The pressure is varied for PbTe (rock salt). The aim is a volume per atom of 34.17 Å³, with a tolerance of 0.08 Å³. UPET computes each run with PET-OMat-S. The search is limited to the settings 0, 0.5, 1, 1.5 and 2 GPa.

First run: at 0 GPa, the value is 35.49 Å³. The value so far is too high. We know that pressure lowers the volume per atom. The next setting is therefore 0.5 GPa. It gives 35.02 Å³.

Draw a straight line through the last two points. It meets the target near 1.40 GPa. At 1.5 GPa, the closest setting, we get 34.16 Å³. This matches the target of 34.17 Å³ within the tolerance. The search ends after three runs.